# Which of the crystals that contain zinc has the wanted longitudinal speed of sound

The target is a longitudinal speed of sound of 3.518 km/s, within 0.100 km/s. There are 14 crystals that contain zinc to choose from. Candidates are calculated one by one, using LDA in CP2K.

The table below shows the mean nearest-neighbour distance for each candidate. These values come from earlier calculations.

```
candidate             mean nearest-neighbour distance (Å)
ZnHgSe2 (P6_3mc)                                     2.48
ZnGa2SiAs4 (I-42m)                                   2.38
Zn2GaPN4 (I-4)                                       1.78
ZnCdTeSe (P3m1)                                      2.52
Zn2Ge (antifluorite)                                 2.54
Zn3HgSe2S2 (P3m1)                                    2.36
Zn2SiGeP4 (I-4)                                      2.27
ZnS (P6_222)                                         2.34
ZnPbP2 (I-42d)                                       2.40
ZnSnTeSe (Pm)                                        2.54
MgZn2Cd3Te6 (P31m)                                   2.69
Zn4Te3Se (P-43m)                                     2.51
ZnCd2S3 (P3m1)                                       2.40
ZnIn4CdO8 (F-43m)                                    2.11
```

Earlier results for crystals that contain zinc show a trend. Those with a larger mean nearest-neighbour distance mostly have a lower longitudinal speed of sound. This guides the choice. The search begins with ZnS. The longitudinal speed of sound is 5.749 km/s. The value is too high. The next crystal, MgZn2Cd3Te6, has a larger mean nearest-neighbour distance: 2.69 Å. It gives 3.510 km/s. This crystal meets the target of 3.518 km/s. The search is complete.